Which of 12 crystals that contain cadmium has a bulk modulus of 54 GPa, within 6 GPa? To answer this, SevenNet-0 calculations in SevenNet were run for one candidate at a time. Earlier calculations had already given the formation energy for every candidate. These values are shown in the table.

```
candidate     structure  formation energy (eV/atom)
Mg3CdTe2S2         Cmm2                       -0.98
Cd7Te4Se2S           Cm                       -0.54
Zn2Ga2CdGeO8         Cm                       -1.53
CdAl2O4            Cmcm                       -2.39
Zn6CdHgSe8           Cm                       -0.63
ZnIn4CdO8         F-43m                       -1.51
Mg2Cd3SeS4          R3m                       -0.92
MgCd4Se2S3           Cm                       -0.65
Al4Cd              R-3m                        0.05
Al4CdCuO8         F-43m                       -2.38
MgZrCdGeO6           R3                       -2.24
MgZnCd3Te5          R3m                       -0.56
```

Earlier results for crystals that contain cadmium showed that those with a higher formation energy mostly had a lower bulk modulus. This trend guided the choice of candidates.

The search began with Zn2Ga2CdGeO8, which gave 148 GPa. Too high. A higher formation energy was sought, and Cd7Te4Se2S, at -0.54 eV/atom, gave 36 GPa. A straight line through the two latest results set the target near a formation energy of -0.70 eV/atom, so MgCd4Se2S3, at -0.65 eV/atom, was calculated next. It gave 64 GPa. The result lay above the target. The next candidate, MgZnCd3Te5, had a higher formation energy (-0.56 eV/atom) and gave 36 GPa. Too low. A lower formation energy was sought, and Zn6CdHgSe8, at -0.63 eV/atom, gave 52 GPa. With this result inside the tolerance, the crystal was identified and no further candidates were examined. The search used five runs.